Control of band gap in BP (zinc blende) by biaxial strain in the plane normal to [001]

Using the unnamed code at the r2SCAN level, we search for the biaxial strain in the plane normal to [001] at which BP (zinc blende) attains a band gap of 1.30 eV, to within 0.03 eV. Runs are available exclusively at 0, +0.5, +1, +1.5, +2, +2.5 and +3 %, and no intermediate settings were examined.

Starting at 0 %, we obtain 1.41 eV.

The starting setting lay at the end of the available range and produced a value that was too high. Only settings on one side are thus admissible, and +0.5 %, tested next, gives 1.31 eV. The result agrees with 1.30 eV to within the tolerance, so the search ends here, after two runs in total.